## Which biaxial strain in the (010) plane gives HfTiV2O8 (Pm) the density we want?

I want the density of HfTiV2O8 (Pm) to come to 3.66 g/cm³, within 0.01 g/cm³, and I search for the biaxial strain in the (010) plane that achieves this with PBEsol calculations in VASP 6.6.1. I can only run the calculations at 0, +0.8, +1.6 and +2.4 %, so the answer must be picked from these settings.

The first calculation is at +0.8 %. It gives 3.69 g/cm³.

The value so far is too high. Since stretching a crystal usually lowers its density, I know which side to search on, and I try +1.6 % next. It gives 3.66 g/cm³. Close enough: the search finishes here, after two runs in total.